Screening crystals that contain titanium by volume per atom

The task was to find, among 10 crystals that contain titanium, one whose volume per atom was 20.21 Å³ within 0.30 Å³. Candidates were calculated one at a time with PET-MAD-S 1.6 in UPET.

The table gives the mean atomic mass of each candidate, known in advance.

| candidate | structure | mean atomic mass (u) |
|---|---|---|
| Ti2NbMoN4 | Cmmm | 42.6 |
| Ti3WO8 | P2/m | 38.0 |
| TiAlMoC | P-3m1 | 45.7 |
| Ti3VB4 | Pm | 29.7 |
| Ti4BN3 | Pm-3m | 30.5 |
| Zr3Hf2Ti3Si8 | Pmm2 | 62.4 |
| Hf2Ti2C3N | R3m | 62.8 |
| HfTi | WC type | 113.2 |
| MgTiO3 | R-3 | 24.0 |
| Ti2SeS | Imm2 | 51.7 |

The choice was guided by earlier results for crystals that contain titanium: a higher mean atomic mass mostly went with a larger volume per atom.

The volume per atom of Ti3VB4, the first candidate, was 10.23 Å³. The value fell short of the target, so we moved to a higher mean atomic mass and took HfTi (113.2 u), which gave 20.14 Å³. It met the target of 20.21 Å³, so no further crystals were examined.